**Screening films with (100) faces by ionisation energy**

The goal is a crystal with an ionisation energy of 2.6 eV, within 0.2 eV. The candidates are 10 films with (100) faces. We compute them one after another with r2SCAN in GPAW.

The following table lists the band gap of every candidate from earlier calculations.

```
candidate     crystal structure              film  band gap (eV)
Pb5SeS4(100)               C2/m            18.5 Å          0.843
BaH2(100)                  Pnma            16.6 Å          3.226
HfSiO4(100)             P-42_1m             6.7 Å          4.040
GeSiC2(100)               P-4m2  11.0 Å, H-capped          2.224
InHO2(100)               Pmn2_1             8.3 Å          2.028
ZnSn2O3(100)               C2/m             4.4 Å          0.950
KCdSb(100)               P4/nmm            14.4 Å          0.673
ZrHfO4(100)                Cmmm             6.8 Å          4.583
NaCuSe(100)              P4/nmm             4.0 Å          0.346
YClO(100)                P4/nmm             7.7 Å          5.211
```

Earlier results for films with (100) faces show that a larger band gap mostly goes with a higher ionisation energy. This trend guides the choice of candidates.

We compute Pb5SeS4(100) first and obtain 4.7 eV. The value lies above the target, so we move to a smaller band gap. NaCuSe(100) has 0.346 eV and gives 2.7 eV. The search is complete after two runs, as this crystal meets the target within the tolerance.